The question is at which biaxial strain in the (0001) plane the density of NbSbBr (P-6m2) comes to 7.02 g/cm³, within 0.01 g/cm³. It is settled by rev-vdW-DF2 calculations run in VASP. Calculations are available at -1, -0.5, 0, +0.5 and +1 % and at no other settings.

The first run, at 0 %, gives 6.93 g/cm³. Stretching a crystal usually lowers its density. With the current value too low, that points to −1 %, which gives 7.02 g/cm³. The search ends with this run, as the result lies within the tolerance.